Which of 11 crystals of space group I-4 has a minimum direct gap of 4.0 eV, within 0.1 eV? Calculations with HSE06@PBE in GPAW 26.7.0 answer this, one candidate at a time. It should be said that the structures were not relaxed in these calculations but had been relaxed beforehand with LDA.

Each candidate's mean atomic mass is known beforehand, as the following table shows.

<table>
<tr><th>candidate</th><th>mean atomic mass (u)</th></tr>
<tr><td>Hf5SiN8</td><td>73.8</td></tr>
<tr><td>HfGe5N8</td><td>46.7</td></tr>
<tr><td>ZnAlBiS4</td><td>61.4</td></tr>
<tr><td>ZnAlGaS4</td><td>41.5</td></tr>
<tr><td>ZnAg2GeS4</td><td>60.2</td></tr>
<tr><td>Ga4Sb2PN</td><td>70.9</td></tr>
<tr><td>ZnAlInS4</td><td>47.9</td></tr>
<tr><td>ZnAlBS4</td><td>33.1</td></tr>
<tr><td>Ga2CdS4</td><td>54.3</td></tr>
<tr><td>Zr5SiN8</td><td>42.6</td></tr>
<tr><td>Ge5SnN8</td><td>42.4</td></tr>
</table>

Earlier results for crystals of space group I-4 show that those with a higher mean atomic mass mostly have a smaller minimum direct gap. This guides the choice among the candidates.

1. For the first candidate, Ge5SnN8, the minimum direct gap is found to be 3.0 eV.
2. This is too low, so a crystal with a lower mean atomic mass comes next: ZnAlBS4, whose mean atomic mass is 33.1 u. It gives 4.0 eV.

With this value inside the tolerance, the crystal in question has been found.